The search covers 10 crystals that contain silicon. Goal: a maximum zone-centre phonon frequency without LO shift of 416.0 cm⁻¹, within 20.0 cm⁻¹. Each candidate is run separately with r2SCAN in VASP.

Below, the volume per atom of each candidate, taken from earlier calculations.

```
candidate  structure  volume per atom (Å³)
V3Si           Pm-3n                12.835
SiGe            Ama2                21.335
Rh3Si2Se2       R-3m                16.159
IrRuSi2       P4/mmm                12.856
MgSiN2         I-42d                10.541
Si5Ge3         P-43m                20.981
CaMgSi          Pnma                22.782
Si3Ge5         P-43m                21.661
SiO2          P3_221                12.658
MgSiAs2        I-42d                23.369
```

In earlier results on crystals that contain silicon, volumes per atom and maximum zone-centre phonon frequencies without LO shift mostly move in opposite directions: a larger volume per atom, a lower maximum zone-centre phonon frequency without LO shift. That guides the choice.

1. First up: MgSiAs2. Result: 393.0 cm⁻¹.
2. The last result is below the target, so the search moves to a smaller volume per atom. Si3Ge5, with 21.661 Å³, gives 408.7 cm⁻¹.

Done in two runs: this crystal is the one that was looked for.